### Selecting from crystals of space group P6/mmm by formation energy

Calculations with rev-vdW-DF2 in CP2K, done for one candidate at a time, are used to find which of 11 crystals of space group P6/mmm has a formation energy of -0.43 eV/atom, within 0.03 eV/atom.

Listed below is the volume per atom for each candidate, as found in earlier calculations.

| candidate | volume per atom (Å³) |
|---|---|
| LaYGa4Rh6 | 17.5 |
| LaYRh6Sn4 | 20.4 |
| LuB2 | 11.0 |
| BaPb5 | 34.7 |
| TiB2 | 8.5 |
| YB2 | 12.1 |
| LaYAl4Rh6 | 17.3 |
| MgB2 | 9.7 |
| WSe3 | 32.6 |
| NbB2 | 9.2 |
| ScB2 | 9.9 |

Since earlier results for crystals of space group P6/mmm show a higher formation energy mostly where the volume per atom is larger, the candidates are chosen with this in mind.

1. A first calculation, for WSe3, yields a formation energy of 0.27 eV/atom.
2. With the value above the target, LaYAl4Rh6 is tried next for its smaller volume per atom of 17.3 Å³. The result is -0.87 eV/atom.
3. Next is LaYRh6Sn4, with a volume per atom of 20.4 Å³, closest among the remaining candidates to the estimate of 23.2 Å³ from a straight line through the last two results. It gives -0.44 eV/atom.

With this crystal found, the search is complete after three runs.